Tuning the volume per atom of Hf2Ti3C5 (R-3m) by adjusting the biaxial strain in the (0001) plane

The question here is at which biaxial strain in the (0001) plane the volume per atom of Hf2Ti3C5 (R-3m) reaches 10.98 Å³, within 0.02 Å³. We answer it with PET-MAD-S 1.6 calculations in UPET. The calculations are restricted to the following settings: -1, -0.5, 0, +0.5 and +1 %.

At 0 %, the starting point, the result is 11.15 Å³.

Because stretching a crystal usually gives it more volume, a result that is too high tells us which side of the range to try next. We therefore choose −1 % and obtain 10.98 Å³.

This is within the tolerance, and the search ends with two runs in total.